# A wanted longitudinal speed of sound among crystals that contain tin

Goal: a longitudinal speed of sound of 6.10 km/s, with a tolerance of 0.10 km/s. Candidates: 16 crystals that contain tin. Method: PBEsol in VASP 6.6.1, one crystal per run. The volume per atom of every candidate is known from earlier calculations and listed below.

```
candidate       structure  volume per atom (Å³)
Sn2SeS               R-3m                 24.95
Sn3SeS2             P-3m1                 24.55
La2SnPbO6             R-3                 15.88
HfSnTe4               I-4                 36.03
SnP                  I4mm                 21.63
MgAgSn       half-Heusler                 22.27
Mg4TiSnO8            P2/m                 10.65
Sn3PbSe4            Pm-3m                 26.79
GeSn2N4            P2_1/m                 15.15
Nb4Co4SnPb3         P-43m                 17.60
AuSn               P4/mmm                 21.14
TiRu2Sn           Heusler                 15.06
LuPd2Sn           Heusler                 18.15
Cu3Ag3Sn2           P-6m2                 16.15
TiPtSn       half-Heusler                 19.43
Mg8Si3Sn            Pm-3m                 22.14
```

Earlier results for crystals that contain tin show that a larger volume per atom mostly goes with a lower longitudinal speed of sound. This guides the choice. A first run on Nb4Co4SnPb3 returns a longitudinal speed of sound of 4.94 km/s. Too low. A crystal with a smaller volume per atom comes next: TiRu2Sn, at 15.06 Å³. It gives 6.15 km/s. Done in two runs: this crystal is the one that was looked for.